**Finding the biaxial strain in the (001) plane that gives SnSiO4 (C222_1) its target volume per atom**

Task for SnSiO4 (C222_1): tune the biaxial strain in the (001) plane until the volume per atom hits 16.4 Å³, within 0.1 Å³. All runs use PBEsol in GPAW 26.7.0. We can run the calculations only at -1, 0, +1 and +2 %.

We begin with 0 %, which yields 16.1 Å³.

We know that stretching a crystal usually gives it more volume. With the value too low, the next setting is +1 %, and it returns 16.4 Å³. Done after two runs: +1 % yields 16.4 Å³, close enough to 16.4 Å³.